**Selecting by band gap among crystals that contain selenium**

Among 13 crystals that contain selenium, I wanted to find one with a band gap of 1.8 eV, allowing 0.1 eV. Rather than calculating all of them, I computed the band gap with PBE0@PBE in GPAW for one candidate after another. Before these calculations, I relaxed the structures with a different method, PBEsol.

To guide the search, I use the mean atomic mass, which is known for all candidates and given below.

```
candidate            mean atomic mass (u)
Ca4Te3Se (Pm-3m)                       78
Mg3HgSe4 (P-43m)                       74
Cs2Pt3Se2S2 (Fmm2)                    119
Mg2SeS (R3m)                           40
Zn2TeSe (R3m)                          84
Mg3Zn6Cd3Se4S8 (Cm)                    57
Na2Sb2TeSe3 (Pm)                       82
ZnCdSe2 (Cm)                           84
Zn3SeS2 (I-4m2)                        57
MgBeSe2 (P3m1)                         48
Mg8TeSeS6 (Pm)                         37
ZrCdAu6Se6 (R3)                       133
Ag2H6SeSO10 (P1)                       25
```

My choice is guided by earlier results for crystals that contain selenium, in which those with a higher mean atomic mass mostly show a smaller band gap.

1. The search starts with MgBeSe2. Its band gap is 4.3 eV.
2. The result is above the target. Moving to a higher mean atomic mass, I took ZrCdAu6Se6, at 133 u, which gives 1.8 eV.

The search is over: this is the crystal that meets the target of 1.8 eV.